### Finding the pressure at which Al5Cu4Ag3 (Cmm2) reaches a target lattice parameter b

The target for Al5Cu4Ag3 (Cmm2) is a lattice parameter b of 8.3950 Å, within 0.0200 Å. The setting to find is the pressure, and PET-OMat-S calculations in UPET are used for it. Only a fixed set of settings can be run here: 0, 5, 10 and 20 GPa.

We start at 0 GPa and get 8.5143 Å. We are too high at the moment. Since pressure usually shortens the lattice parameters, 10 GPa is the sensible next step. It comes out at 8.3209 Å. A straight line through the last two runs reaches the target at about 6.2 GPa. The nearest available setting is 5 GPa, which gives 8.4075 Å. That is within the tolerance, so the search stops here.